# A crystal with a target Young's modulus among crystals of space group P-62m that contain nitrogen

The question is which of 10 crystals of space group P-62m that contain nitrogen has a Young's modulus of 198.07 GPa, within 20.00 GPa. I calculated the Young's modulus one candidate at a time with PET-OMat-S in UPET.

From earlier calculations I already had the formation energy of each candidate:

```
candidate,formation energy (eV/atom)
TaW2N3,-0.559
Lu3Te3N,-1.325
HfNb2Mo3N6,-0.845
TaNb5N6,-1.081
TiTaNbN3,-1.294
Sc5GaN6,-1.576
Sc3Te3N,-1.219
NbVCrN3,-0.849
Hf2NbMo3N6,-0.914
TaN,-1.188
```

For crystals of space group P-62m that contain nitrogen, earlier results show that those with a higher formation energy mostly have a higher Young's modulus, so I used that to guide the choice. The first candidate is TaN, and its Young's modulus comes out as 450.61 GPa. With the value too high, the next candidate is Sc5GaN6, with a lower formation energy (−1.576 eV/atom). It yields 189.39 GPa. So this is the crystal I was looking for.